At which biaxial strain in the (001) plane does Li2HClO (Pnma) have a mean nearest-neighbour distance of 1.616 Å, within 0.001 Å? We answer this question with PBEsol calculations in VASP. Only the settings -1.2, 0, +1.2 and +2.4 % are open to us for calculations.

We begin with a run at 0 %, which gives 1.612 Å. The current value is too low, and stretching a crystal usually moves its atoms apart. The next setting is therefore +2.4 %. It returns 1.620 Å. A linear estimate from the last two points puts the target at about +1.2 %. The closest setting available is +1.2 %, and it yields 1.616 Å. The result falls within the tolerance, so no further run is needed.